Which of 10 crystals of three elements has a minimum direct gap of 2.28 eV, within 0.20 eV? The minimum direct gap is calculated with r2SCAN+rVV10 in VASP 6.6.1, one candidate at a time. Before these calculations, the structures had been relaxed with another method, PBEsol. The following table gives the mean atomic mass, which is known in advance for all candidates:

```
candidate  structure  mean atomic mass (u)
Lu3TaO7       C222_1                    74
Hf3GeO8         Immm                    61
InAgSe2        I-42d                    95
BaCa3O4         C2/m                    40
SrCd2Sb2       P-3m1                   111
HfWO5         Pmn2_1                    63
SrCaO2         P-6m2                    40
HfGe3O8         P2/m                    44
YTaO4         I4_1/a                    56
YAsO4       I4_1/amd                    38
```

The choice is guided by earlier results for crystals of three elements, where a smaller minimum direct gap is mostly found together with a higher mean atomic mass. We start with HfWO5. Its minimum direct gap comes out as 1.16 eV. That is too low, so the next candidate should have a lower mean atomic mass: HfGe3O8, with 44 u. It gives 2.19 eV. The search among the candidates therefore ends with this crystal, whose result lies within the tolerance.